## Looking through crystals that contain sulfur for a given volume per atom

Let's find which of 13 crystals that contain sulfur reaches a volume per atom of 26.50 Å³, within 0.50 Å³. The volume per atom of each candidate comes from PBE in VASP, one at a time.

We start with the mean atomic mass, which is known for all of them.

```
candidate   structure  mean atomic mass (u)
Si2Sn2SO7          Cm                  36.5
MgAlGaS4          R3m                  35.6
Ag6TeSCl2          C2                  87.8
CdZnS2           Ima2                  60.5
Ba2Ti2SO5        Pmm2                  48.2
Ti3Si3S2O2         C2                  32.4
Mg2SeS         Pmc2_1                  39.9
MgZnCdS3         P3m1                  49.7
Ta2S5            Cmmm                  74.6
Mg4ZnS5          I4/m                  32.3
ZrS         rock salt                  61.6
Sn2SeS         P4/mmm                  87.1
MgHg3SeS3          Pm                 100.2
```

The choice is guided by earlier results for crystals that contain sulfur, in which a higher mean atomic mass mostly came with a larger volume per atom.

For the first run we take Ba2Ti2SO5 and get 15.65 Å³. The value is below the target, so we move to MgHg3SeS3, with its higher mean atomic mass of 100.2 u. It gives 26.88 Å³. This result falls within the tolerance, which makes this crystal the one being looked for.